The target is a transverse strain of −0.504 % for Pt2SiGe (Pmc2_1), to within 0.050 %. Runs with LDA in Quantum ESPRESSO at different values of the strain along [010] under uniaxial stress are used to locate it. Only the settings -1.5, -0.75, +0.75 and +1.5 % were available for the runs.

The first run, at −0.75 %, gives 0.258 %. With the value too high, the choice of the next setting follows from the fact that a crystal that is stretched in one direction usually shrinks across it. Accordingly, +0.75 % is tried next, and it yields −0.256 %.

A straight line through the last two runs reaches the target at about +1.47 %. The nearest available setting is +1.5 %, which gives −0.504 %. This is within the tolerance of the target, so the search ends here.